For CuBiO2 (Immm), the biaxial strain in the (010) plane is sought at which the volume per atom equals 16.13 Å³ to within 0.03 Å³. The volume per atom is calculated with PBEsol using VASP. Only the settings -2.25, -1.5, -0.75 and 0 % were available for the calculations.

The series began at 0 %, with a result of 16.30 Å³. Since the value so far is too high and stretching a crystal usually gives it more volume, the search continued with -0.75 %. This run gave 16.12 Å³. The result agrees with the target of 16.13 Å³ within the tolerance, so no further runs are needed. The search took two runs.